The task was to identify, among 11 crystals of space group P-4m2 that contain antimony, a crystal with a shear modulus of 28 GPa ± 1 GPa. I calculated candidates one by one using PBE in the unnamed code.

I start from the formation energy of the candidates, which earlier calculations have already determined. The values are listed below.

| candidate | formation energy (eV/atom) |
|---|---|
| In6BiSb5 | -0.0989 |
| AlGa3Sb4 | -0.1609 |
| InBSb2 | 0.3857 |
| InAlSb2 | -0.1361 |
| GaInSb2 | -0.1273 |
| Al2SbAs | -0.2988 |
| InAuSb2 | 0.0356 |
| In2SbP | -0.1327 |
| TiAl2GaSb4 | -0.0375 |
| Al2GaTlSb4 | -0.0754 |
| Al6BiSb5 | -0.1309 |

Among crystals of space group P-4m2 that contain antimony, earlier results indicate that a higher formation energy usually comes with a lower shear modulus. This tells me which candidate to try.

I started with In2SbP and obtained 24 GPa. Since the value falls short of the target, I took AlGa3Sb4, whose formation energy is lower at -0.1609 eV/atom. The result was 28 GPa. With this result inside the tolerance, I have found the crystal, after two runs.